Screening crystals with the Heusler structure for a target mean nearest-neighbour distance

We search 13 crystals with the Heusler structure for one with a mean nearest-neighbour distance of 2.4619 Å. A deviation of up to 0.0100 Å is accepted. Each candidate is calculated in turn with PET-OMat-S in UPET 0.3.1.

For every candidate, the mean atomic mass is known beforehand. The following table gives it.

| candidate | mean atomic mass (u) |
|---|---|
| Li2TiAl | 22.2 |
| LiMgPd2 | 61.0 |
| TiGaNi2 | 58.7 |
| Cu2AgGe | 76.9 |
| Ti2PtMo | 96.7 |
| TiMnCo2 | 55.2 |
| MnPt2Sn | 141.0 |
| CoAg2Sb | 99.1 |
| Al2AuPd | 89.3 |
| MnAlAu2 | 119.0 |
| AlCu2Ru | 63.8 |
| Ti2NiIr | 86.7 |
| TiFe2Si | 46.9 |

Earlier results for crystals with the Heusler structure help here. In them, mean atomic mass and mean nearest-neighbour distance mostly increase together. The choice of candidate follows from this.

The search begins with TiGaNi2, which gives 2.5469 Å.

The result is too high. The search moves to a lower mean atomic mass. The next candidate is TiFe2Si, at 46.9 u. It yields 2.4618 Å.

This value is close enough to 2.4619 Å. The search is complete after two runs.